# Selecting from crystals of three elements by effective hole mass

From a set of 12 crystals of three elements, a crystal with an effective hole mass of 1.74 mₑ, within 0.07 mₑ, is to be found. For this, PBEsol calculations in the unnamed code are carried out on one candidate after another. Values of the band gap from earlier calculations are available for all candidates and are collected below.

| candidate | structure | band gap (eV) |
|---|---|---|
| MgSiO3 | R3c | 5.421 |
| Li3Ag5O4 | C2/m | 0.820 |
| TiZnO3 | R-3 | 3.071 |
| Mg3Zn5O8 | P3m1 | 1.268 |
| KAgO | I4/mmm | 1.549 |
| LiCuS | P4_2/mmc | 0.370 |
| CdSiP2 | I-42d | 1.241 |
| YPtSb | half-Heusler | 0.345 |
| Au2BrCl | I4_1md | 1.508 |
| Ga5As2P3 | Imm2 | 1.130 |
| Ca3GeS | Pnma | 0.632 |
| MgZn4Te5 | I-4m2 | 1.358 |

For crystals of three elements, the effective hole mass is mostly larger where the band gap is larger, according to earlier results. This relation informs the selection.

The search starts with YPtSb, for which the calculation gives 0.09 mₑ.

This is below the target, so a crystal with a larger band gap is taken next. The choice is TiZnO3, whose band gap is 3.071 eV, and it gives 1.42 mₑ.

Since the value falls short of the target, the next candidate should have a larger band gap. The calculation for MgSiO3, whose band gap is 5.421 eV, gives 1.79 mₑ.

This crystal is therefore the one sought, and the search ends here.